## Searching crystals of space group P-4m2 that contain phosphorus for a target maximum zone-centre phonon frequency without LO shift

The goal is a maximum zone-centre phonon frequency without LO shift of 290.83 cm⁻¹, within 5.00 cm⁻¹, among 9 crystals of space group P-4m2 that contain phosphorus. Each candidate is calculated in turn, using MACE-MPA-0+D3(BJ) in MACE 0.3.16.

Each candidate's mean atomic mass is known beforehand and given below.

| candidate | mean atomic mass (u) |
|---|---|
| In2AsP | 83.9 |
| In2SbP | 95.6 |
| GaIn3P4 | 67.3 |
| AlInP2 | 50.9 |
| Al2SbP | 51.7 |
| Al3BP2N2 | 22.7 |
| In2PN | 68.7 |
| GaIn3As2P2 | 78.2 |
| Ga2SbP | 73.0 |

Guiding the search is a trend seen earlier in crystals of space group P-4m2 that contain phosphorus, whose members with a higher mean atomic mass mostly show a lower maximum zone-centre phonon frequency without LO shift.

1. For GaIn3P4, the first candidate, the result is 347.53 cm⁻¹.
2. With the result too high, we turn to GaIn3As2P2, which has a higher mean atomic mass (78.2 u). Result: 328.64 cm⁻¹.
3. The value lies above the target. Next is In2AsP, whose mean atomic mass of 83.9 u is higher, and it gives 300.86 cm⁻¹.
4. Above target, so we choose a higher mean atomic mass. In2SbP (95.6 u) gives 287.96 cm⁻¹.

That matches the target of 290.83 cm⁻¹, and the search among crystals stops here.